The aim here is to find the biaxial strain in the (0001) plane at which ZnHgS2 (P3m1) has a mean nearest-neighbour distance of 2.374 Å, to within 0.002 Å. The runs were done with PBEsol in VASP. Calculations are available only at the following settings: -3.6, -2.4, -1.2 and 0 %.

Starting from 0 %, the first result is 2.378 Å.

The value so far is too high. Since stretching a crystal usually moves its atoms apart, the next setting to try is −1.2 %, which gives 2.367 Å. The search ends without a match. Settings −1.2 % and 0 % sit next to each other and bracket the target of 2.374 Å, yet both miss it by more than the tolerance. Of the two, 0 % comes closest at 2.378 Å, and linear interpolation puts the target at roughly −0.4 %.